For 12 crystals that contain oxygen, the question is which one has a band gap of 3.77 eV, give or take 0.20 eV. The band gap of each candidate is calculated in turn with RPBE+D3 in GPAW. Known values of mean atomic mass for all candidates are listed here.

| candidate | structure | mean atomic mass (u) |
|---|---|---|
| GeO2 | rutile | 35 |
| Al2GaInO6 | R3 | 33 |
| AlInO3 | R3c | 38 |
| AlGaIn2O6 | R3 | 42 |
| NaLiCl2O8 | Amm2 | 19 |
| KLaSn2O6 | P4/mmm | 51 |
| LiBiO3 | R-3c | 53 |
| AlInO3 | R32 | 38 |
| SiO2 | rutile | 20 |
| ZnO | wurtzite | 41 |
| GaInO3 | R32 | 47 |
| CaO | rock salt | 28 |

Within crystals that contain oxygen, earlier results point to a smaller band gap for those with a higher mean atomic mass, in most cases. This serves as a guide in the search.

First in line is KLaSn2O6, with a band gap of 1.24 eV.

With the result too low, Al2GaInO6 follows, having a lower mean atomic mass of 33 u. It gives 2.95 eV.

The result falls short of the target. Moving to a lower mean atomic mass, the next candidate is CaO (28 u), which gives 3.80 eV.

With this result, the search has found its crystal.